Tuning the static permittivity of GaN (zinc blende) by biaxial strain in the (110) plane

At which biaxial strain in the (110) plane does the static permittivity of GaN (zinc blende) come to 11.3? The tolerance is 0.1. Runs are done with PBEsol in the unnamed plane-wave code. The choice is limited to -1.2, 0, +1.2 and +2.4 %. Runs at other settings are not possible.

The search starts at 0 %, which gives 10.6. The value lies below the target. A second run at +2.4 % should show the direction. It gives 11.3. The target was 11.3. This result is within the tolerance. No further runs are needed.